**Dependence of the minimum direct gap of ZnSb2O6 (P4_2/mnm) on thickness of a film with (001) faces**

Calculations with PBEsol, performed in VASP 6.6.1, were used to establish at which thickness of a film with (001) faces the minimum direct gap of ZnSb2O6 (P4_2/mnm) came to 1.35 eV within a tolerance of 0.03 eV. The calculations were restricted to 4.7, 9.3, 14 and 18.7 Å, and no other settings were available.

The first run, at 14 Å, gave 0.73 eV. The value was below the target. To establish the direction of change, a second run was made at 9.3 Å, and it gave 0.88 eV.

The last step had gone in the right direction but not far enough, so the next run was made further on, at 4.7 Å. It gave 1.35 eV. This met the target of 1.35 eV within the tolerance, and no further runs were made.